### Screening of crystals that contain fluorine for a target maximum zone-centre phonon frequency without LO shift

The question addressed is which of 13 crystals that contain fluorine has a maximum zone-centre phonon frequency without LO shift of 594.5 cm⁻¹, within 20.0 cm⁻¹. The maximum zone-centre phonon frequency without LO shift is calculated one candidate at a time with PBEsol in VASP 6.6.1. The table below lists the known mean atomic mass of each candidate.

| candidate | mean atomic mass (u) |
|---|---|
| CsAsF6 (R-3m) | 40 |
| CaLiF3 (cubic perovskite) | 21 |
| BaCdPF (P4/nmm) | 75 |
| ScOF (R-3m) | 27 |
| SnClF (P4/nmm) | 58 |
| ZnF2 (P3_121) | 34 |
| ZnCdNF (P3m1) | 53 |
| LiSbF6 (Fm-3m) | 30 |
| CsF (CsCl type) | 76 |
| Na6Te2ClO8F (Fm-3m) | 32 |
| Tl2SnF6 (Fm-3m) | 71 |
| Au4AsF (P-43m) | 147 |
| KAgF4 (I4/mcm) | 37 |

Earlier results for crystals that contain fluorine show that those with a higher mean atomic mass mostly have a lower maximum zone-centre phonon frequency without LO shift. This trend is used to guide the choice of candidates.

1. A first calculation was made for SnClF, giving 282.9 cm⁻¹.
2. Since the result was too low, ScOF was chosen next for its lower mean atomic mass of 27 u. A value of 527.5 cm⁻¹ was obtained.
3. To bring the result up, a candidate with a lower mean atomic mass is needed. The next calculation is for CaLiF3, with a mean atomic mass of 21 u, and gives 595.7 cm⁻¹.

This crystal is therefore taken to be the one sought, and the search is concluded after three runs.